This search asks at which share of La replaced by Ca La2Sn (P6_3/mmc) reaches a density of 4.5 g/cm³, within 0.2 g/cm³. The unnamed code with PBE supplies the values. Only the settings 0, 25, 50, 75 and 100 % are available for a run, and the search stays within them.

The search begins at 50 %, which gives 5.2 g/cm³.

This is too high, and a single run does not show which way to go. A second run at 25 % gives 6.0 g/cm³.

A linear estimate from the last two runs puts the target near 72 %. We run the nearest available setting, 75 %, and obtain 4.4 g/cm³.

That is close enough to the target of 4.5 g/cm³, and the search ends here.